The question here was which of the 11 crystals that contain copper reaches a density of 3.576 g/cm³ to within 0.070 g/cm³. I used PBE+D3 in GPAW 26.7.0 and calculated the candidates one after the other. For every candidate the mean atomic mass was known beforehand, as shown in the table.

| candidate | mean atomic mass (u) |
|---|---|
| Cu2Se (R-3m) | 69 |
| Cu2S (R-3m) | 53 |
| AlCuTe2 (I-42d) | 86 |
| InCuSe2 (I-42d) | 84 |
| GaCuS2 (P3m1) | 49 |
| InCuTe2 (I-42d) | 108 |
| GaCuCl4 (P2/m) | 46 |
| In2Cu2SeS3 (C2) | 66 |
| CuSe (P4/nmm) | 71 |
| CuBr (zinc blende) | 72 |
| GaCuI4 (P2/m) | 107 |

Since earlier results for crystals that contain copper show that a higher mean atomic mass mostly means a higher density, I used the mean atomic mass to decide where to look next.

I started with In2Cu2SeS3, which gave 5.034 g/cm³. To bring the result down, I went to GaCuCl4, which has a lower mean atomic mass (46 u). Its result was 3.550 g/cm³. So this is the crystal I was searching for, and I stopped at this point.